There are 9 crystals that contain strontium. We need one with an effective hole mass of 5.67 mₑ within 0.04 mₑ. Each candidate is run separately with PBE in VASP.

Minimum direct gap for each candidate, known from earlier calculations:

```
candidate,minimum direct gap (eV)
SrLuCuS3 (Cmcm),1.508
Sr2TiO4 (I4/mmm),2.141
SrLi4Te2Br2 (P4/mmm),2.401
SrLi8MgB4O12 (P2/m),4.656
Sr2ZrPbO6 (Amm2),1.105
Sr3HfTi2O9 (P4/mmm),2.104
SrZnTeO (Cmcm),1.353
Sr2TiPbO6 (P4mm),1.232
Sr2Hf3PbO9 (P4/mmm),3.180
```

Earlier results on crystals that contain strontium are used here. In that group, the effective hole mass is mostly larger where the minimum direct gap is larger.

Run 1 is Sr2Hf3PbO9. The effective hole mass comes out at 1.65 mₑ. Too low. Next is a crystal with a larger minimum direct gap: SrLi8MgB4O12, at 4.656 eV. It gives 5.66 mₑ. SrLi8MgB4O12 meets the target with 5.66 mₑ. The search took two runs.